The search covers 10 crystals of space group R3m, with the goal of a maximum zone-centre phonon frequency without LO shift of 473 cm⁻¹ to within 20 cm⁻¹. Candidates are calculated one by one with PET-MAD-S 1.6+D3(BJ) as implemented in UPET.

From earlier calculations, the bulk modulus is known for every candidate. The values are shown below.

| candidate | bulk modulus (GPa) |
|---|---|
| Al5Sb2P3 | 68.2 |
| AlGa3In3As7 | 61.7 |
| YSc2AlN4 | 196.5 |
| BeCdSeS | 65.9 |
| Sc4GaN5 | 147.4 |
| ScBiTe2Se | 38.0 |
| Al2GaIn2P5 | 75.2 |
| Cd4HgTe3Se2 | 43.3 |
| Cd3Hg2Te5 | 40.5 |
| Al4GaSb5 | 52.2 |

For crystals of space group R3m, earlier results show a general trend: where the bulk modulus is higher, the maximum zone-centre phonon frequency without LO shift is mostly higher. This trend guides the choice.

For the first candidate, AlGa3In3As7, the calculated maximum zone-centre phonon frequency without LO shift is 374 cm⁻¹. Since the result is below the target, a crystal with a higher bulk modulus is chosen next. This is Al5Sb2P3, whose bulk modulus is 68.2 GPa, and its result is 455 cm⁻¹. Since this result is within the tolerance of the target value, the search among the candidates is complete.